**VO2 (rutile): density as a function of pressure**

The question addressed was at what pressure the density of VO2 (rutile) would be 5.02 g/cm³, with a tolerance of 0.05 g/cm³. It was answered by a series of PBE calculations in the unnamed code. Runs were possible only at the following settings: -1, 0, 3, 15, 30, 50, 75 and 100 GPa.

A first calculation was carried out at 30 GPa and gave 5.12 g/cm³. The current value was too high, and because pressure raises the density, the search turned to the side this implied. At 0 GPa the result was 4.62 g/cm³. With the target enclosed by the runs at 0 GPa and 30 GPa, the next calculation was carried out at 15 GPa and yielded 4.89 g/cm³. Between the neighbouring settings 15 GPa and 30 GPa the value passed the target of 5.02 g/cm³, yet both results remained outside the tolerance. Setting 30 GPa gave the closest value, 5.12 g/cm³, and a straight line through the two results reached the target near 23.5 GPa.